The aim is to find the biaxial strain in the (001) plane at which the volume per atom of TiCrCN (Pmmm) reaches 9.78 Å³, within 0.03 Å³, using PBE calculations in VASP. Runs are possible only at the following settings: -1.2, 0, +1.2 and +2.4 %.

The search begins at +1.2 %, which gives 9.61 Å³. Our value at this stage is too low, and stretching a crystal usually gives it more volume. The next setting is therefore +2.4 %, with a result of 9.79 Å³. With this result inside the tolerance, no further runs are needed.